The aim is to find the thickness of a film with (010) faces at which the density of states near the Fermi level of TaWMo2 (Cmm2) reaches 0.99 states/eV per atom within 0.01 states/eV per atom. Each run uses LDA in SIESTA. The geometries used here come from an earlier relaxation with PBE. Only the settings 4.6, 6.8, 9.1 and 11.4 Å are available for calculation.

The search starts at 9.1 Å, which gives 0.81 states/eV per atom. This is below the target. Since one run gives no direction, a second is made at 6.8 Å. The result is 0.96 states/eV per atom. The target has not yet been reached in this direction. The next run is at 4.6 Å and gives 0.99 states/eV per atom. The deviation from 0.99 states/eV per atom is within the tolerance. In total, the search took three runs.